Finding the strain along [0001] under uniaxial stress that gives BaTiO3 (R3m) a target volume per atom

At which strain along [0001] under uniaxial stress does the volume per atom of BaTiO3 (R3m) come to 13.676 Å³, within 0.020 Å³? Calculations with PET-OMat-S in UPET answer the question. A run is possible at -2, -1, 0, +1 and +2 %, and at no setting in between or beyond.

The search begins at 0 %, which gives 13.569 Å³.
The value so far is too low. Since stretching a crystal usually gives it more volume, the search moves to +2 %, which gives 13.803 Å³.
A straight line through the last two runs reaches the target at about +0.9 %. The nearest available setting is +1 %, which gives 13.684 Å³.
This value falls within the tolerance of the target, so the search ends here after three runs.